Among 12 crystals of space group Fm-3m, we seek one with a net spin moment per atom of 0.49 μB within 0.05 μB. The calculations use PBEsol as implemented in GPAW 26.7.0, one candidate at a time. The crystal structures were relaxed beforehand with PBE.

For each candidate, the density of states near the Fermi level is known from previous calculations. These values are shown below.

```
candidate  DOS within 0.2 eV of the Fermi level (states/eV per atom)
CoGe2TeO6                                                      0.629
Ba2FeMoO6                                                      0.206
Sr2ZrFeO6                                                      0.359
Cs2NaMnF6                                                      0.499
Ba2CaOsO6                                                      0.529
Ba2RuSnO6                                                      0.474
Sr2MgReO6                                                      0.425
Fe3Sn                                                          0.882
GaFe3                                                          0.916
ZrFePb2O6                                                      0.368
Ba2TiRuO6                                                      0.307
HfCrF6                                                         0.540
```

In earlier results for crystals of space group Fm-3m, a higher density of states near the Fermi level usually accompanies a larger net spin moment per atom. Candidates are chosen with this in mind.

Cs2NaMnF6 is calculated first. The result is 0.40 μB. This falls short of the target. The next candidate has a higher density of states near the Fermi level. We choose HfCrF6, with 0.540 states/eV per atom, which yields 0.50 μB. The target, 0.49 μB, is thus met by this crystal. In total the search took two runs.